At which share of Se replaced by Sb does the lattice parameter a of SnSe (rock salt) reach 6.030 Å, give or take 0.001 Å? Calculations with PET-MAD-S 1.6 in UPET can answer that. The possible settings are 0, 6.25, 12.5 and 25 %. Runs at other values are not an option.

To begin with, a run at 12.5 % gives 6.038 Å. That lies above the target. To see which way to go, a second run is made at 25 %, and it gives 6.060 Å. Drawing a straight line through the last two results puts the target near 8.0 %. We take 6.25 %, the closest setting on offer, and get 6.034 Å. The step was in the right direction but too short, so we go on to 0 % and get 6.030 Å. With this result inside the tolerance, the search is complete after four runs.